Which strain along [110] under uniaxial stress gives AlAs (zinc blende) a uniaxial stress of -1.29 GPa within 0.20 GPa? Runs with GFN1-xTB in tblite answer this. Calculations can be run at -3, -1.5, +1.5 and +3 % and at no other settings.

Run 1 at -3 %: -2.58 GPa.

The value so far is too low. Since more stretching needs more tensile stress, the next setting is -1.5 %, which gives -1.22 GPa.

The search is complete after two runs, as this result lies within tolerance.